# Biaxial strain in the (001) plane required for a given in-plane stress in CdCu2SnO4 (C2/m)

Calculations (MACE-MPA-0, MACE) are used to find at which biaxial strain in the (001) plane the in-plane stress of CdCu2SnO4 (C2/m) equals −1.4 GPa, to within 0.3 GPa. Calculations can be carried out at -1.5, -0.75, +0.75 and +1.5 % and at no other settings.

The search begins at −1.5 %, which gives −3.0 GPa. Result so far: too low. It is known that more stretching needs more tensile stress. Accordingly, −0.75 % was run next and gave −1.5 GPa. This falls within the tolerance, so no further settings were tried.